The maximum zone-centre phonon frequency without LO shift of InAs (rock salt) is to be brought to 120.24 cm⁻¹, within 0.40 cm⁻¹, by adjusting the biaxial strain in the (111) plane. Each setting is calculated with PBEsol using VASP 6.6.1. Calculations are available only at the following settings: -0.8, 0, +0.8 and +1.6 %.

A first calculation at +1.6 % gives 118.25 cm⁻¹. The search proceeds to 0 % and obtains 122.17 cm⁻¹. This follows from the first run, made at the edge of the range, having returned too low a value, which left only one side to explore. Drawing a straight line through the last two results gives about +0.79 % for the target. The run is made at +0.8 %, the nearest available setting, and yields 120.17 cm⁻¹. As this falls within the tolerance, the search is complete.

The complete record of these runs follows, arranged in the order in which they were performed.

```json
[
  {"strain (%)": 1.6, "max. phonon at Γ, no LO shift (cm⁻¹)": 118.25},
  {"strain (%)": 0, "max. phonon at Γ, no LO shift (cm⁻¹)": 122.17},
  {"strain (%)": 0.8, "max. phonon at Γ, no LO shift (cm⁻¹)": 120.17}
]
```